Which of 13 crystals that contain palladium has an elastic constant C33 of 54.22 GPa, within 7.00 GPa? The elastic constant C33 is calculated for one candidate at a time. The calculations use PET-OMat-S in UPET. The volume per atom of every candidate is known from earlier calculations. Here they are.

\begin{tabular}{lrr}
\hline
candidate & structure & volume per atom (Å³) \\
\hline
Ba2Ca2HgPd3O8 & P4/mmm & 16.57 \\
Co3Pd2 & P-3m1 & 12.82 \\
InAuPdSb & P3m1 & 22.16 \\
Fe2Co7Pd & P3m1 & 11.55 \\
MnPd4 & I4/mmm & 15.11 \\
CoPdPt & P3m1 & 14.18 \\
PdPtTe4 & P-3m1 & 25.75 \\
AuPd2Sn & P4/mmm & 17.30 \\
ZnPd & P4/mmm & 14.46 \\
Co2Pd2RuSi5 & P4mm & 12.53 \\
Zn2NiPd & P4/mmm & 13.24 \\
Mn4Co3Pd & P4/mmm & 12.51 \\
MnFePd9Pt & P3m1 & 15.05 \\
\hline
\end{tabular}

Earlier results cover crystals that contain palladium. In them, the elastic constant C33 is mostly lower where the volume per atom is larger. This helps decide which candidate to try. Start with Ba2Ca2HgPd3O8. The calculation gives 117.18 GPa. Too high. The next candidate needs a larger volume per atom. That is InAuPdSb, at 22.16 Å³. Its result is 138.09 GPa. Against the rule of thumb, InAuPdSb moved the result away from the target. The volume per atom is not the only factor. The search continues. We need a lower result, which points to a larger volume per atom. PdPtTe4, with 25.75 Å³, gives 53.95 GPa. That is close enough to 54.22 GPa. So this crystal is the answer. It took three runs.